Among 8 crystals of two elements, we look for an effective electron mass of 0.269 mₑ within 0.020 mₑ, running r2SCAN calculations in the unnamed code for one candidate at a time. For each candidate, the minimum direct gap is already known from earlier calculations:

| candidate | minimum direct gap (eV) |
|---|---|
| TiO2 (P6_222) | 3.988 |
| Cu2Se (Pn-3m) | 1.915 |
| Lu2O3 (P-3m1) | 4.521 |
| Nb2S5 (C2/c) | 0.660 |
| GeS2 (I-42d) | 3.149 |
| CaF2 (fluorite) | 8.293 |
| Si13C (R3) | 1.562 |
| SnC (P3m1) | 1.046 |

Earlier results for crystals of two elements show that those with a larger minimum direct gap mostly have a larger effective electron mass, and this guides the choice.

We start with Cu2Se, which gives 0.355 mₑ.

Too high. We therefore turn to Si13C, whose minimum direct gap is smaller at 1.562 eV, and obtain 0.272 mₑ.

This is the crystal in question, and the search ends after two runs.